**Search for a given density among crystals of space group R3m**

Among 8 crystals of space group R3m, the one sought has a density of 6.31 g/cm³, allowing 0.09 g/cm³. Its density is obtained candidate by candidate with rev-vdW-DF2 in VASP. Known values of mean atomic mass for all candidates are listed below.

```
candidate,mean atomic mass (u)
FeIBr,87.5
ScGe3BiTe6,112.5
Co2PCl,46.1
SnPbTeSe2,122.3
Zn3HgTe4,113.4
Ga2GeTe4,103.2
MoTeSe,100.8
Ge2SnSb2S6,63.6
```

Among crystals of space group R3m, a higher mean atomic mass has mostly gone with a higher density in earlier results, and the search uses this to choose.

The first candidate is FeIBr, with a density of 5.35 g/cm³. The value is below the target. A candidate with a higher mean atomic mass, ScGe3BiTe6 at 112.5 u, gives 6.31 g/cm³. This is the crystal the search was looking for, found after two runs.